**Finding the share of Pt replaced by Pd at which PtAs2 (Pa-3) reaches a set density**

The task is to find the share of Pt replaced by Pd at which PtAs2 (Pa-3) has a density of 8.617 g/cm³, within 0.100 g/cm³. The runs use PBEsol in VASP. The setting must be one of 0, 25, 50, 75 and 100 %, as no other runs are possible.

Starting at 50 %, the result is 9.315 g/cm³. The result lies above the target. To find the direction, a second run is made at 100 %: 7.937 g/cm³. From the last two runs, a linear estimate gives about 75 %. Of the settings available, 75 % is nearest: 8.625 g/cm³. This is within the tolerance, so the search ends here.

Listed below, in order of execution, are the runs described so far.

```
share replaced (%)  density (g/cm³)
50                            9.315
100                           7.937
75                            8.625
```